The ionisation energy of RbAu (CsCl type) as the thickness of a film with (110) faces is varied

We want to know the thickness of a film with (110) faces for which the ionisation energy of RbAu (CsCl type) comes to 3.930 eV within 0.010 eV. Calculations with HSE06@PBE, carried out in GPAW, will tell us. The structures entering these calculations come from an earlier relaxation with PBE. For this task, the runs have been set up at 8.9, 11.9, 14.8 and 17.8 Å and at no other settings.

The first calculation, at 11.9 Å, yields 3.750 eV.
That is below the target, but one point is not enough to know in which direction to move. A second run at 17.8 Å gives 3.665 eV.
This step took us the wrong way. On the other side, at 8.9 Å, the calculation gives 3.924 eV.
The value 3.924 eV at 8.9 Å meets the target, so we stop here, having made three runs.

Taken together, the calculations above make up the following list of runs, given in chronological order.

```
thickness (Å)  ionisation energy (eV)
11.9                            3.750
17.8                            3.665
8.9                             3.924
```